The aim is to find, among 12 crystals that contain magnesium, one with a minimum direct gap of 4.297 eV, within 0.100 eV. We calculate the minimum direct gap for one candidate at a time with PBEsol in VASP 6.6.1.

Here is the mean atomic mass of every candidate, known beforehand:

| candidate | structure | mean atomic mass (u) |
|---|---|---|
| Mg3HgTe2S2 | P3m1 | 74.10 |
| MgHfS3 | P4mm | 59.80 |
| BaCaMg4Sb4 | P2/m | 76.17 |
| Mg2AsI | R3m | 62.61 |
| Cs2MgCdBr6 | P-3m1 | 88.20 |
| Sr2MgH6 | P-3m1 | 22.84 |
| MgCN2 | I-42d | 16.08 |
| Mg2Zn2OF6 | Pmmn | 28.12 |
| KNaMgF4 | I4mm | 23.20 |
| Mg6SbPN2 | P4/mmm | 32.66 |
| Mg4TeSe3 | P3m1 | 57.72 |
| Mg2Bi2O7 | C2/m | 52.60 |

Since earlier results for crystals that contain magnesium show a higher mean atomic mass mostly going with a smaller minimum direct gap, the search follows that pattern when choosing candidates. The search begins with Mg2Bi2O7, at 0.598 eV. The result is below the target, so the next candidate should have a lower mean atomic mass. MgCN2, with 16.08 u, comes out at 4.342 eV. This crystal is the one we were after, and the search ends.